**Strain along [100] under uniaxial stress required for a target maximum zone-centre phonon frequency without LO shift of SiGe (Ama2)**

Calculations with Tersoff in LAMMPS determine the strain along [100] under uniaxial stress at which the maximum zone-centre phonon frequency without LO shift of SiGe (Ama2) comes to 503 cm⁻¹, within 1 cm⁻¹. The choice of setting is restricted to -1.6, -0.8, 0, +0.8 and +1.6 %.

The first run, at 0 %, gives 497 cm⁻¹. The value is too low. With only one run, the direction is unknown, so −1.6 % is tried next and gives 508 cm⁻¹. The last two runs, joined by a straight line, reach the target at about −0.87 %. The run at −0.8 %, the nearest setting, yields 503 cm⁻¹. The target 503 cm⁻¹ is met within the tolerance, which ends the search after three runs.